Calculations with revPBE+D3(BJ) in CP2K are used to identify which of 10 crystals with the zinc-blende structure has a volume per atom of 47.48 Å³, within 0.70 Å³. The candidates are treated one at a time. The table below lists the candidates together with their mean atomic masses, which are already known.

| candidate | mean atomic mass (u) |
|---|---|
| PbTe | 167.4 |
| AlSb | 74.4 |
| TeSe | 103.3 |
| ZnTe | 96.5 |
| GaSb | 95.7 |
| ZnSe | 72.2 |
| CdSe | 95.7 |
| CdTe | 120.0 |
| ZnO | 40.7 |
| ZnS | 48.7 |

Within crystals with the zinc-blende structure, earlier results show a larger volume per atom mostly accompanying a higher mean atomic mass, which guides the selection.

The search begins with CdTe, which gives 34.15 Å³.

Since the value is too low, a candidate with a higher mean atomic mass follows, namely PbTe with 167.4 u. The calculation gives 47.30 Å³.

Having reached the target after two runs, the search ends with this crystal.